Which of 13 crystals of three elements has a mean nearest-neighbour distance of 2.64 Å, within 0.03 Å? We calculate the mean nearest-neighbour distance for one candidate at a time, using PET-OMAD-S in UPET 0.3.1. We start from what is known. The following table lists the mean atomic mass of each candidate.

| candidate | structure | mean atomic mass (u) |
|---|---|---|
| ScAuSn | half-Heusler | 120 |
| ZnBe3Se4 | P3m1 | 51 |
| Ta6SnSb | Pm-3 | 166 |
| Ga2SbP | Cm | 73 |
| TiWO5 | Pmm2 | 45 |
| ZrSiO4 | Cmmm | 31 |
| CaHI | P6_3/mmc | 56 |
| ZrSnO3 | cubic perovskite | 52 |
| OsTcO6 | P4/mmm | 48 |
| Hf2SiN4 | Pm | 63 |
| Sc3B2N5 | I4/mmm | 23 |
| AgSnAs | P4_2/mmc | 101 |
| Ti3SiS8 | R-3m | 36 |

A trend from earlier results guides the choice. Among crystals of three elements, those whose mean atomic mass is higher mostly have a mean nearest-neighbour distance that is larger. The first candidate is ZrSnO3, which gives 2.23 Å. We are below the target, so the next crystal should have a higher mean atomic mass. AgSnAs fits, with 101 u, and gives 2.62 Å. That value is near enough to the target, and we stop here with this crystal.